Our aim is a lattice parameter a of 3.981 Å for Sr2TaBiO6 (Pmm2), within 0.002 Å. The setting to vary is the pressure, and each run is an r2SCAN calculation in VASP 6.6.1. Runs can be done at 0, 2, 4 and 6 GPa, but not at any setting in between or beyond.

A first calculation at 4 GPa yields 3.948 Å. The value we have is too low, and we know that pressure usually shortens the lattice parameters. That points us to 2 GPa. This run gives 3.964 Å. A linear estimate from the last two runs points to about −0.1 GPa. We use 0 GPa, the nearest setting we can run, and obtain 3.980 Å. That falls close enough to 3.981 Å, and the search is done.